## Thickness of a film with (010) faces needed for a chosen density of states near the Fermi level in VFeB2 (Amm2)

At which thickness of a film with (010) faces does the density of states near the Fermi level of VFeB2 (Amm2) reach 0.730 states/eV per atom, within 0.020 states/eV per atom? We answer this with PBE calculations in GPAW. The available settings are 4.5, 6, 7.5 and 9 Å. No other settings can be run.

First run: 7.5 Å, giving 0.665 states/eV per atom. That is too low. We need a second point to see the trend and choose 9 Å. The result is 0.645 states/eV per atom. Wrong direction. We switch to the other side, at 6 Å, and obtain 0.735 states/eV per atom. The value is close enough. The search ends after three runs.